### Finding the biaxial strain in the (0001) plane at which ScAuO2 (P6_3/mmc) reaches a target effective hole mass

The question is at which biaxial strain in the (0001) plane the effective hole mass of ScAuO2 (P6_3/mmc) reaches 0.75 mₑ, within 0.01 mₑ. This can be answered with calculations using PBEsol in GPAW. Of all the settings one might want, only -1.5, 0, +1.5 and +3 % can actually be computed.

The first run, at 0 %, gives 0.64 mₑ. Since the result is too low and a single run cannot tell the direction, I checked +3 % as well. The result there is 0.75 mₑ. That falls within the tolerance around the target, which ends the search.